Our goal here is a volume per atom of 18.17 Å³ for CsCdF3 (cubic perovskite), within 0.05 Å³. We vary the biaxial strain in the (001) plane and calculate each setting with r2SCAN in GPAW 26.7.0. We can only run calculations at -2, -1, 0, +1 and +2 %, so those are the settings we have to work with.

At 0 %, our first calculation gives 17.94 Å³. Right now we are too low. Here the physics helps: stretching a crystal usually gives it more volume. That points us to +2 %, which gives 18.43 Å³.

A straight line through the last two runs hits the target at about +0.9 %. The nearest setting we can use is +1 %, and it gives 18.18 Å³. This one lands close enough to 18.17 Å³, inside the tolerance, and the search ends.